## Volume per atom of crystals that contain potassium: screening for a target value

One candidate at a time, r2SCAN calculations in VASP are used to find which of 11 crystals that contain potassium reaches a volume per atom of 48.767 Å³, to within 1.000 Å³. Known mean atomic masses of the candidates:

| candidate | structure | mean atomic mass (u) |
|---|---|---|
| KSrI3 | P4/mbm | 101.5 |
| KLaTi2O6 | Pmm2 | 37.0 |
| KI | CsCl type | 83.0 |
| KTl2AsO4 | I-42m | 73.3 |
| KN2 | I4/mmm | 22.4 |
| K2Ga2TeSO2 | Pmm2 | 51.2 |
| CsK3 | Fm-3m | 62.6 |
| KNa2BN2 | I4/mmm | 20.7 |
| KLaZr2O6 | I-42m | 45.6 |
| KNaAl2Te4 | I422 | 78.3 |
| K2HgSnTe2S2 | Fmm2 | 89.6 |

Previous results show that, for crystals that contain potassium, the mean atomic masses and volumes per atom mostly rise together: a higher mean atomic mass goes with a larger volume per atom. The choice was made accordingly.

1. Starting with KNaAl2Te4, a volume per atom of 31.155 Å³ is obtained.
2. Since the result is too low, KSrI3 follows, its mean atomic mass being higher at 101.5 u. It gives 48.909 Å³.

This matches the target within the tolerance, and the search ends with this crystal.